## Finding the biaxial strain in the (0001) plane for a target mean nearest-neighbour distance in MoSeS (P-6m2)

The goal is a mean nearest-neighbour distance of 2.450 Å for MoSeS (P-6m2), within 0.001 Å. The setting varied is the biaxial strain in the (0001) plane. Calculations use PBE+D3(BJ) in VASP. Runs are possible only at the following settings: -2.4, -1.6, -0.8 and 0 %.

A first calculation is made at 0 %. It returns 2.464 Å. The current value is too high. It is known that stretching a crystal usually moves its atoms apart. The search therefore moves to -0.8 %, which gives 2.459 Å. A straight line through the last two runs reaches the target at about -2.24 %. The nearest available setting is -2.4 %. The run at -2.4 % gives 2.450 Å. The result matches the target of 2.450 Å within the tolerance. No further runs are needed.